Sought among 9 crystals that contain gallium: a band gap of 1.124 eV, within 0.060 eV. Candidates are calculated one at a time with optB88-vdW in CP2K 2026.2. From previous calculations, the candidates have the following volumes per atom:

```
candidate      structure  volume per atom (Å³)
GaAuTeS             Fmmm                23.698
GaAs         zinc blende                24.109
AgGaS2             I-42d                22.297
ScGaO3                R3                11.350
GaIn5As5N           P3m1                27.015
AlGa3SbAs2P           Pm                24.512
AlGa3P4            P-43m                20.997
Sc2GaIn3N6            Cm                12.185
Ga4AsPN2            P2_1                16.644
```

For crystals that contain gallium, earlier results link a larger volume per atom mostly to a smaller band gap. The choice of candidates follows this.

GaAs first. Its band gap comes out as 0.000 eV. Since the target is undershot, the next candidate is Ga4AsPN2, whose volume per atom is smaller at 16.644 Å³, and it returns 0.000 eV. Below the target, so a smaller volume per atom is tried next. ScGaO3, at 11.350 Å³, gives 3.576 eV. The value is above the target, so the next candidate has a larger volume per atom. This is Sc2GaIn3N6 (12.185 Å³), which gives 1.095 eV. This crystal is the one looked for, and the search ends here.